# How the volume per atom of TiTaSi2 (Cmmm) depends on biaxial strain in the (010) plane: status of the search

The aim of this search is the biaxial strain in the (010) plane that brings the volume per atom of TiTaSi2 (Cmmm) to 14.549 Å³ within 0.020 Å³. All runs use LDA in the unnamed code. I can only run calculations at the following settings: -0.8, 0, +0.8 and +1.6 %.

At +0.8 % I get 14.677 Å³.
The value so far was too high. Since stretching a crystal usually gives it more volume, I moved to 0 %, on the side this points to, and obtained 14.543 Å³.
That is close enough to the target of 14.549 Å³, and the search ends here.
The runs, interpolated, give about +0.036 % as the setting for exactly 14.549 Å³.